### A search among films with (11-20) faces for a chosen ionisation energy

Among 8 films with (11-20) faces, I wanted to find one with an ionisation energy of 4.816 eV, allowing 0.030 eV. Rather than calculating all of them, I computed the ionisation energy with PBE+D3 in GPAW 26.7.0 for one candidate after another. The atomic positions and cell shapes are those obtained by an earlier relaxation with PBE.

Earlier calculations provide the band gap of every candidate, and I collect them here.

\begin{tabular}{lrrr}
\hline
candidate & crystal structure & film & band gap (eV) \\
\hline
GePb3C2(11-20) & P3m1 & 4.0 Å & 0.5 \\
AlB3N4(11-20) & P3m1 & 6.8 Å & 2.2 \\
Hg2PBr(11-20) & R3m & 8.7 Å & 1.3 \\
Zn2TeSe(11-20) & P3m1 & 8.4 Å & 1.9 \\
InBSbP(11-20) & P3m1 & 7.9 Å & 0.8 \\
CdHgTeSe(11-20) & R3m & 9.1 Å & 1.0 \\
GaP(11-20) & – & 8 Å, P at the surface & 1.8 \\
AlGaSbAs(11-20) & P3m1 & 4.2 Å & 1.7 \\
\hline
\end{tabular}

For films with (11-20) faces, previous results indicate that the ionisation energy is mostly higher when the band gap is larger. This tells me which candidate to take next. For GePb3C2(11-20), the first candidate, I obtain 4.506 eV. Since the value falls short of the target, the next candidate should have a larger band gap. I chose CdHgTeSe(11-20) (1.0 eV) and obtained 5.263 eV. A linear estimate from the last two results places the target near a band gap of 0.7 eV. The closest remaining candidate is InBSbP(11-20) (0.8 eV), which gives 4.715 eV. In all, I made three runs in this search. On the evidence of those runs and of the rule by which candidates were chosen, the crystal I was seeking should have a band gap between 0.8 eV and 1.0 eV, but no candidate left untried lies in that interval. The closest value among my results was 4.715 eV, obtained for InBSbP(11-20).